Finding the pressure that gives NbSe2 (P6_3/mmc) the wanted volume per atom

At which pressure does the volume per atom of NbSe2 (P6_3/mmc) reach 20.1 Å³, within 0.1 Å³? To answer this, we ran PBE+D3(BJ) calculations in GPAW 26.7.0. Keep in mind that results exist only at 0, 1, 2 and 3 GPa.

The first run, at 3 GPa, gives 19.5 Å³. So far the result is too low. We know that pressure lowers the volume per atom, so the search moves to 1 GPa. That run gives 20.1 Å³. It is within the tolerance, so the search is done after two runs.